# Finding the right pressure for a target Young's modulus of GeO2 (rutile)

The question here: at what pressure does the Young's modulus of GeO2 (rutile) reach 329.84 GPa, within 0.60 GPa? We answer it with PBEsol calculations in Quantum ESPRESSO. Calculations can be done at 0, 1.5, 3 and 6 GPa and at no other settings.

We start at 3 GPa and get 338.20 GPa. Too high so far. A second run at 0 GPa, to learn the direction, gives 330.21 GPa. That meets the target, so we stop after two runs.